This section looks for the pressure that gives FeCoAgPb (F-43m) a mean nearest-neighbour distance of 2.73 Å, within 0.01 Å. All runs use EAM in LAMMPS 22 Jul 2025. Calculations are available only at 0, 3, 6 and 12 GPa.

The first run is at 6 GPa. It gives 2.77 Å.

A result that is too high calls for a change of setting. The change is chosen because pressure usually brings the atoms closer together. 12 GPa is taken next. It yields 2.73 Å.

The target of 2.73 Å is reached within the tolerance. The search ends after two runs.